## Finding the biaxial strain in the (001) plane at which Cr2InAgO8 (I-4) reaches a target mean nearest-neighbour distance

The aim was to find the biaxial strain in the (001) plane that brings the mean nearest-neighbour distance of Cr2InAgO8 (I-4) to 1.7676 Å, within a tolerance of 0.0006 Å, on the basis of PET-OMAD-S calculations carried out in UPET 0.3.1. Runs can be carried out only at -0.8, 0, +0.8 and +1.6 %, with no intermediate settings.

We began at 0 %, which yields 1.7724 Å. With the current value too high, the choice of the next setting follows from the fact that stretching a crystal usually moves its atoms apart. Accordingly, −0.8 % is calculated next and yields 1.7673 Å. Since this is within the tolerance, the search is complete after two runs.